### The pressure at which CdHgAsCl (P3m1) reaches a chosen mean nearest-neighbour distance

Using PET-OMat-S in UPET, we calculate the mean nearest-neighbour distance of CdHgAsCl (P3m1) at several values of the pressure until it reaches 2.624 Å, within 0.001 Å. Here the available settings are 0, 0.5, 1 and 1.5 GPa, and results exist for no others.

The search opens with a run at 1.5 GPa, which gives 2.607 Å.
We know that pressure usually brings the atoms closer together. With the value so far too low, this tells us to continue with 1 GPa, and that run yields 2.615 Å.
The linear estimate from the last two runs is about 0.44 GPa, so the next run is at the nearest available setting, 0.5 GPa. It gives 2.624 Å.
This meets the target of 2.624 Å within the tolerance, which ends the search.